Maximum zone-centre phonon frequency without LO shift of TiTaRu2 (Heusler) as a function of pressure

The aim is the pressure at which TiTaRu2 (Heusler) has a maximum zone-centre phonon frequency without LO shift of 221.9 cm⁻¹, within 1.0 cm⁻¹. Runs with PBE in GPAW are used to find it. The available settings are limited to 0, 3, 6 and 12 GPa.

At 0 GPa, the first result is 213.1 cm⁻¹. The starting setting lay at the limit of the range, and its value was below the target. All remaining candidates lay on one side of it. 6 GPa was tried next and gave 223.9 cm⁻¹. The results at 0 GPa and 6 GPa bracket the target. At 3 GPa, between them, the value is 218.7 cm⁻¹. No available setting meets the target of 221.9 cm⁻¹. The results for the neighbouring settings 3 GPa and 6 GPa bracket it, but both lie outside the tolerance. 6 GPa comes closest, at 223.9 cm⁻¹. A straight line between the two results crosses the target near 4.8 GPa.